From 11 crystals that contain aluminium, a crystal is to be identified whose effective electron mass is 0.347 mₑ, within 0.030 mₑ. The effective electron mass is obtained one candidate at a time from rev-vdW-DF2 calculations in CP2K. Before these calculations, the structures were relaxed with PBEsol. The values of band gap from earlier calculations are collected in the following table.

| candidate | structure | band gap (eV) |
|---|---|---|
| LuAlGa2S6 | R3 | 1.261 |
| Al3As3N8 | Pm | 0.962 |
| AlGa9In2N12 | Cm | 1.486 |
| AlGa3SbAs2P | Cm | 0.353 |
| Y2ScAlGa4N8 | C2/m | 1.338 |
| AlGaIn3P5 | Imm2 | 1.079 |
| Rb2Al2Sb2O7 | P-3m1 | 3.493 |
| AlGaO3 | Cm | 3.103 |
| Nb3Al3N8 | Pm | 1.645 |
| Al2SbAs | P3m1 | 0.336 |
| ScAlP2 | P3m1 | 1.619 |

Among crystals that contain aluminium, a larger band gap has in earlier results mostly gone with a larger effective electron mass, and the search is guided accordingly.

The first crystal calculated is Al2SbAs, with a result of 0.106 mₑ. To raise the result, the search moves to a larger band gap: Al3As3N8, with 0.962 eV, gives 0.337 mₑ. The search is thus complete: this crystal meets the requirement within the tolerance.